# A crystal with a chosen maximum zone-centre phonon frequency without LO shift among crystals of space group I-4

There are 12 crystals of space group I-4 to choose from. We want one with a maximum zone-centre phonon frequency without LO shift of 820.4 cm⁻¹, give or take 30.0 cm⁻¹. We calculate one candidate at a time with PBE in VASP 6.6.1.

Earlier calculations give the mean nearest-neighbour distance for each candidate. They are listed in the table below.

\begin{tabular}{lr}
\hline
candidate & mean nearest-neighbour distance (Å) \\
\hline
GeSnO4 & 1.8036 \\
LiPbBO4 & 1.6464 \\
ZnAl2Se4 & 2.4348 \\
ZnIn2Se4 & 2.5433 \\
GaPO4 & 1.5969 \\
AlGaAg2Se4 & 2.4925 \\
MgZnCd2S4 & 2.4299 \\
LiZnPS4 & 2.1612 \\
ZnGa2Se4 & 2.4616 \\
MgZnCd2Te4 & 2.7479 \\
AlGaAg2S4 & 2.3560 \\
LiGeBO4 & 1.6025 \\
\hline
\end{tabular}

I used a trend from earlier results for crystals of space group I-4. In these, a larger mean nearest-neighbour distance mostly comes with a lower maximum zone-centre phonon frequency without LO shift.

1. The search begins with LiZnPS4. Its maximum zone-centre phonon frequency without LO shift is 526.4 cm⁻¹.
2. Since the result is too low, we look for a smaller mean nearest-neighbour distance. GeSnO4 has 1.8036 Å. Its result is 818.1 cm⁻¹.

This is within the tolerance. So this crystal is the one, found after two runs.